**Searching among crystals of space group Pnma for a target refractive index**

The aim is to find which of 8 crystals of space group Pnma has a refractive index of 1.586 within 0.020. Calculations with PBE in the unnamed plane-wave code treat the candidates one after the other.

The table below gives the minimum direct gap of every candidate from earlier calculations.

| candidate | minimum direct gap (eV) |
|---|---|
| CdF2 | 2.9 |
| BaF2 | 7.0 |
| GeF2 | 4.1 |
| PbF2 | 4.6 |
| SrF2 | 7.0 |
| YAlO3 | 5.7 |
| CaF2 | 7.5 |
| CaH2 | 3.7 |

The choice of candidates follows a trend seen in earlier results for crystals of space group Pnma. In these, a larger minimum direct gap usually comes with a lower refractive index.

For CaH2, the first candidate, the calculation gives 2.110.

Since the result is too high, the next candidate has a larger minimum direct gap. CaF2 (7.5 eV) gives 1.550.

To bring the value up, we move to BaF2, which has a smaller minimum direct gap (7.0 eV). Its result is 1.587.

This crystal is therefore the one we look for, and the search ends.